# Ta5NbSb2 (P-4m2): steering its strain normal to the plane with the biaxial strain in the (001) plane

The task is to find the biaxial strain in the (001) plane at which Ta5NbSb2 (P-4m2) has a strain normal to the plane of 1.1 %, within 0.1 %. Calculations with LAK, run in VASP, provide the answer. The available runs cover -2, -1, +1 and +2 % and nothing in between.

We start at +1 % and obtain -0.5 %. So far the result is too low, and a crystal that is stretched in a plane usually gets thinner across it. That points the search toward -2 %, where the value becomes 1.1 %. With the target reached within the tolerance, no further runs are needed. In total the search took two runs.